**The volume per atom of Fe3CoSe2S2 (Pm) as a function of strain along [100] under uniaxial stress**

To determine the strain along [100] under uniaxial stress that gives Fe3CoSe2S2 (Pm) a volume per atom of 13.41 Å³ (within 0.01 Å³), I performed calculations with PET-OMat-S in UPET 0.3.1. The available data are limited to the settings -3, -2, -1 and 0 %.

At -3 %, the starting point, the result is 13.30 Å³.

The search has so far produced a value that is too low. As stretching a crystal usually gives it more volume, the setting to try next is -1 %. Its result is 13.41 Å³. With 13.41 Å³ at -1 %, the target is reached, after two runs in all.